Which biaxial strain in the (0001) plane puts the strain normal to the plane of SiGe7 (P3m1) at -0.3 %, within 0.1 %? Calculations with GFN1-xTB in tblite settle it. Runs are only available at -1, -0.5, +0.5 and +1 %.

I started at -0.5 % and got 0.3 %. Since a crystal that is stretched in a plane usually gets thinner across it and the value so far is too high, +0.5 % is the next setting to try. It gives -0.3 %. That is close enough, so the search stops after two runs.